Among 13 crystals of space group C2/m, we looked for one with a minimum direct gap of 1.277 eV, within 0.200 eV. The minimum direct gap was calculated with optB86b-vdW in VASP 6.6.1, candidate by candidate. The geometries came from an earlier relaxation with PBE+D3(BJ). The mean atomic mass did not need calculating. It was known for all candidates, as follows.

| candidate | mean atomic mass (u) |
|---|---|
| Hf2TiS6 | 66.4 |
| ZrHfSe2S2 | 82.0 |
| ZnCd2Cl6 | 55.9 |
| HfPt2Se6 | 115.8 |
| ZrHfS4 | 66.3 |
| MoSeS | 69.0 |
| MgCdCl4 | 46.4 |
| BiSbTeSe2 | 123.3 |
| WSeS | 98.3 |
| AlCuI4 | 99.7 |
| ZnCdCl4 | 53.3 |
| Zr2HfS6 | 61.5 |
| YCl3 | 48.8 |

Among crystals of space group C2/m, a higher mean atomic mass had mostly gone with a smaller minimum direct gap in earlier results. We used this to choose.

The search began with AlCuI4, which gave 0.709 eV. The value fell short, so we moved to a lower mean atomic mass. WSeS, at 98.3 u, gave 1.395 eV. That result lay within the tolerance. This was the crystal looked for, found after two runs.